Control of the minimum direct gap of Al2Ga2BP5 (R3m) by way of the strain along [11-20] under uniaxial stress

For Al2Ga2BP5 (R3m), the minimum direct gap is to be brought to 0.56 eV, within 0.01 eV, by varying the strain along [11-20] under uniaxial stress. Calculations with PBE in Quantum ESPRESSO 7.5 supply the values. Only the settings -4.5, -3, -1.5 and 0 % can be computed.

The search begins at 0 %, which gives 0.78 eV. A value too high at the extreme setting leaves settings on one side only. Of these, −1.5 % comes next. Its result is 0.74 eV. The direction was right and the step too short. At −3 %, further on, the value is 0.67 eV. The last two runs, joined by a straight line, meet the target near −5.4 %. Of the available settings, −4.5 % is closest. It gives 0.56 eV. With the target at 0.56 eV, the result falls within the tolerance. The search therefore stops.